Among 9 crystals of space group Cm that contain tin, I searched for one whose longitudinal speed of sound is 6.01 km/s to within 0.10 km/s. Each candidate was calculated separately with PET-MAD-S 1.6 in UPET 0.3.1.

From earlier calculations I already have the mean nearest-neighbour distance for every candidate, as shown in the following table.

| candidate | mean nearest-neighbour distance (Å) |
|---|---|
| Sn4Se3S5 | 2.6157 |
| Si3Ge3Sn2 | 2.4537 |
| Cu4GeSnTe6 | 2.5873 |
| Si12Ge3Sn | 2.3758 |
| ZrSnSe2S2 | 2.6133 |
| MgCdSn3Se5 | 2.8080 |
| Sn2Bi2Te5 | 3.0210 |
| Si2Ge3Sn3 | 2.5101 |
| Si7Ge4Sn | 2.3904 |

Among crystals of space group Cm that contain tin, earlier results indicate that a larger mean nearest-neighbour distance usually comes with a lower longitudinal speed of sound. This tells me which candidate to try.

1. I started with Sn2Bi2Te5 and obtained 2.64 km/s.
2. The result is below the target. Next came Si2Ge3Sn3, with a smaller mean nearest-neighbour distance of 2.5101 Å, which gave 4.36 km/s.
3. To bring the value up, I picked Si12Ge3Sn, with a smaller mean nearest-neighbour distance (2.3758 Å), and got 6.68 km/s.
4. The two latest results, joined by a straight line, point to a mean nearest-neighbour distance of roughly 2.4146 Å. I chose Si7Ge4Sn, whose mean nearest-neighbour distance of 2.3904 Å is closest, and got 5.99 km/s.

With this result inside the tolerance, I have found the crystal, after four runs.